Density of states near the Fermi level screening of films that contain nickel

Goal: pick, from 11 films that contain nickel, a crystal with a density of states near the Fermi level of 0.48 states/eV per atom within 0.04 states/eV per atom. The density of states near the Fermi level comes from PBEsol runs in GPAW 26.7.0, one candidate at a time. Earlier calculations give the mean nearest-neighbour distance of each candidate, as listed below.

\begin{tabular}{lrrr}
\hline
candidate & crystal structure & film & mean nearest-neighbour distance (Å) \\
\hline
Al2CoNi(110) & P4/mmm & 4.0 Å & 2.46 \\
MnInNi2(110) & Heusler & 6.3 Å & 2.50 \\
NiPdSi2(010) & – & 11 Å, Si at the surface & 2.33 \\
SrNi2Ge2(101) & I4/mmm & 11.5 Å & 2.45 \\
Ni2Cu(100) & I4/mmm & 6.2 Å & 2.39 \\
NiBi(10-10) & NiAs type & 7.1 Å & 2.57 \\
TiGaNi(10-10) & P-62m & 5.8 Å & 2.46 \\
NiW(110) & P4/mmm & 7.5 Å & 2.52 \\
CoNiSi2(001) & P2\_1 & 13.3 Å & 2.30 \\
NiPtSiGe(010) & P2\_1/m & 7.0 Å & 2.30 \\
Ni2Au3(111) & – & 12 Å, Ni at the surface & 2.66 \\
\hline
\end{tabular}

Earlier results for films that contain nickel show that a larger mean nearest-neighbour distance mostly goes with a higher density of states near the Fermi level. This guides the choice of the next candidate. First, TiGaNi(10-10) yields 1.23 states/eV per atom. Above target. Next comes CoNiSi2(001), with a smaller mean nearest-neighbour distance (2.30 Å), and the result is 0.48 states/eV per atom. This crystal satisfies the target of 0.48 states/eV per atom within the tolerance, and the search closes after two runs.